The strain along [1-100] under uniaxial stress is sought at which TiSi3O8 (R3m) has a volume per atom of 18.666 Å³ within 0.010 Å³. Each run is a PBEsol calculation in VASP. Calculations are available only at -4.5, -3, -1.5 and 0 %.

The first run, at -4.5 %, gives 18.479 Å³. Because stretching a crystal usually gives it more volume, a value that is too low calls for a move to -3 %. That setting gives 18.581 Å³. By a straight line through the last two results, the target lies at about -1.7 %. Run at the nearest setting, -1.5 %: 18.673 Å³. The target 18.666 Å³ is met within the tolerance, which ends the search after three runs.